Sought is a crystal among 14 crystals that contain magnesium whose density is 2.290 g/cm³ (within 0.200 g/cm³). Candidates are calculated one after the other with MACE-MPA-0, using MACE. The table below gives the known mean atomic mass of every candidate.

| candidate | structure | mean atomic mass (u) |
|---|---|---|
| Mg2Sc | P6_3/mmc | 31 |
| MgHfAl2O6 | Imm2 | 35 |
| Mg4Se3S | Pm-3m | 46 |
| MgNb2O6 | P4_2/mnm | 34 |
| Mg4Se3S | Cm | 46 |
| Mg3SnPb2Se6 | C2/m | 90 |
| Mg2HfTiO6 | R3m | 37 |
| MgPbS2 | R-3m | 74 |
| Mg2AsI | R3m | 63 |
| MgFeSn2H6 | Amm2 | 32 |
| MgZn4S5 | Imm2 | 45 |
| Mg4CdPdAs4 | Pm | 62 |
| MgHg3Te4 | Cm | 142 |
| CaMg | Imma | 32 |

The candidates were chosen with the help of a trend seen in earlier results for crystals that contain magnesium: where the mean atomic mass is higher, the density is mostly higher as well.

First, MgNb2O6 is tried, giving 4.743 g/cm³. Since the value is too high, a lower mean atomic mass is looked for. Mg2Sc (31 u) is chosen and gives 2.197 g/cm³. This crystal is therefore the one that was sought, and the search ends after two runs.